Target: volume per atom of 10.78 Å³ for LuB2 (P6/mmm), within 0.06 Å³. Setting to vary: share of Lu replaced by Zr. Calculations with PBEsol in VASP. Settings are limited to 0, 33.3, 66.7 and 100 %. Other values cannot be run.

Started at 33.3 %. Result: 10.60 Å³. Under the target. A second setting is needed, 100 %. Result is 10.09 Å³.

A line through the last two points hits the target near 10 %. Closest option is 0 %. Got 10.91 Å³. No setting meets the target. The target of 10.78 Å³ lies between the results for 0 % and 33.3 %. Neither result is within the tolerance. The closest is 0 %, with 10.91 Å³. A straight line between the two results reaches 10.78 Å³ at about 14 %.